Which pressure gives Mg3CO (Cmme) the wanted lattice parameter c

This search looks for the pressure at which the lattice parameter c of Mg3CO (Cmme) comes to 5.204 Å, within 0.010 Å, using MACE-MPA-0 in MACE 0.3.16. The search is limited to the settings 0, 4, 8 and 16 GPa.

The first run, at 4 GPa, gives 5.105 Å. The current result is too low, and pressure usually shortens the lattice parameters. The next run therefore uses 0 GPa and yields 5.202 Å. That is within the tolerance, which ends the search after two runs.